## The biaxial strain in the (010) plane required for a given density of Ni2PdPtSi4 (Pm)

The aim is to establish the biaxial strain in the (010) plane for which the density of Ni2PdPtSi4 (Pm) lies within 0.003 g/cm³ of 7.963 g/cm³. To this end, runs at several settings were made with SevenNet-0 in SevenNet 0.13.0. It should be understood that results can be obtained solely at -2, -1, 0, +1 and +2 %.

A first calculation at 0 % yields 7.991 g/cm³. At this stage the result is too high. It is known that stretching a crystal usually lowers its density, and the search therefore moves to +2 %, where the value is 7.953 g/cm³. With the target between the values found at 0 % and +2 %, the search continues at +1 %, which gives 7.970 g/cm³. The target of 7.963 g/cm³ lies between the results for the neighbouring settings +1 % and +2 %, but neither result is within the tolerance. The closer of the two is +1 %, with 7.970 g/cm³. A straight line between the two results reaches the target at about +1.4 %.